The question was at which strain along [110] under uniaxial stress the volume per atom of CsPbBr3 (cubic perovskite) would come to 40.619 Å³, with a tolerance of 0.020 Å³. Calculations with PET-OMAD-S in UPET were used to answer it. Runs could be carried out only at -3, -1.5, 0, +1.5 and +3 %.

A first run was made at 0 %. It gave 40.514 Å³.

The value at that point was too low. Since stretching a crystal usually gives it more volume, the next run used +1.5 %, which gave 40.618 Å³. With this result inside the tolerance, the search was complete after two runs.